CdSe (wurtzite): the biaxial strain in the (0001) plane required for a prescribed density

For CdSe (wurtzite), we searched for the biaxial strain in the (0001) plane yielding a density of 5.17 g/cm³ within 0.01 g/cm³, with each run calculated at the PBE level in CP2K. Runs can be carried out only at -2.4, -1.2, 0, +1.2 and +2.4 %, with no intermediate settings.

We began at 0 %, which yields 5.31 g/cm³. So far the value is too high. It is known that stretching a crystal usually lowers its density, and the search therefore continues with +1.2 %, for which we obtain 5.24 g/cm³. According to a linear estimate from the last two runs, the target is reached at about +2.4 %. At +2.4 %, the closest available setting, we find 5.17 g/cm³. The result lies close enough to 5.17 g/cm³ to fall within the tolerance, and no further runs are needed.